Search among films that contain tin for a given band gap

I want to find which of the 10 films that contain tin reaches a band gap of 0.759 eV, within 0.050 eV. To answer this I calculate one candidate at a time with PBEsol in GPAW 26.7.0.

I collected the mean nearest-neighbour distance of the candidates from earlier calculations in the following table.

| candidate | crystal structure | film | mean nearest-neighbour distance (Å) |
|---|---|---|---|
| GaSn2Pb2(100) | P2/c | 6.1 Å | 2.819 |
| SnPbTe2(110) | P4/mmm | 9.5 Å | 3.075 |
| Ge2SnSe3(010) | Cm | 8.0 Å | 2.612 |
| KSnAs(10-10) | P6_3mc | 3.6 Å | 2.782 |
| HfSnS4(110) | Imma | 7.7 Å | 2.441 |
| SnPbSeS(11-20) | R3m | 12.6 Å | 2.696 |
| SnS2(110) | I-42d | 13.6 Å | 2.370 |
| Ag2SnTe3(100) | Imm2 | 4.6 Å | 2.682 |
| GeSnSeS(11-20) | R3m | 4.0 Å | 2.515 |
| Hf4ZnSn(010) | C2/m | 5.4 Å | 2.882 |

Earlier results for films that contain tin show that those with a larger mean nearest-neighbour distance mostly have a smaller band gap. This relation guides the choice among the candidates. First run: SnS2(110), giving 1.450 eV. The value lies above the target, which points to a larger mean nearest-neighbour distance. The next candidate is Ag2SnTe3(100), with 2.682 Å, and it yields 0.634 eV. The straight line through the last two results meets the target near a mean nearest-neighbour distance of 2.634 Å, so I ran Ge2SnSe3(010), whose mean nearest-neighbour distance of 2.612 Å is the closest left. It gives 0.750 eV. This is the crystal I was looking for, so the search ends here.